How I found the biaxial strain in the (001) plane for a chosen volume per atom in PtIrSi2 (Pmn2_1)

I wanted to find the biaxial strain in the (001) plane at which PtIrSi2 (Pmn2_1) has a volume per atom of 14.331 Å³, give or take 0.030 Å³, and used PBEsol in Quantum ESPRESSO to get there. Keep in mind that I can only compute at -2, -1, 0, +1 and +2 %.

First I tried −2 %. That gives 14.103 Å³. At this point the value is too low. Since stretching a crystal usually gives it more volume, I moved to −1 %, which gave 14.262 Å³. That moves toward the target but falls short, so I pushed on to +1 %. The result is 14.585 Å³. The target falls between −1 % and +1 %. At 0 %, between them, I get 14.423 Å³. So the search ends without a match. The neighbours −1 % and 0 % straddle 14.331 Å³, and neither is close enough. I would report −1 %, which gave 14.262 Å³, and note that a linear estimate places the target near −0.6 %.